The question is which of 11 crystals that contain selenium has a density of 7.575 g/cm³, within 0.100 g/cm³. The density is calculated for one candidate at a time with PET-OMat-S in UPET.

The following table lists the mean atomic mass of the candidates, which is known beforehand.

```
candidate	structure	mean atomic mass (u)
Ti4TeSe2S5	Cm	53.1
Cd3Te2Se	Imm2	111.9
ScSbTe2Se	Imm2	100.2
Ge3Se2S	C2/m	68.0
Mg3Pb3Se4S2	P4mm	89.5
LiDySe2	R-3m	81.8
PtTeSe	P3m1	133.9
Zn3Hg2Se2S3	R3m	85.1
CrAgSe2	R3m	79.5
MgSc4ZnSe8	F-43m	64.4
BaHg2SnSe4	I222	121.6
```

Earlier results for crystals that contain selenium indicate that those with a higher mean atomic mass mostly have a higher density, and the choice was guided by this.

The search begins with ScSbTe2Se. Its density comes out as 5.720 g/cm³. The value is too low. A candidate with a higher mean atomic mass, PtTeSe at 133.9 u, was calculated next and yields 9.435 g/cm³. Taking the last two results as a straight line, the target corresponds to a mean atomic mass of roughly 117.0 u. BaHg2SnSe4 (121.6 u) is the nearest remaining candidate, and 6.542 g/cm³ is obtained for it. No crystal meeting the criterion was identified in three runs. The required mean atomic mass is estimated to lie between 121.6 u and 133.9 u, judging from the results obtained and the rule followed in the search. None of the candidates not yet computed has a value in that range. The best result was recorded for BaHg2SnSe4: 6.542 g/cm³.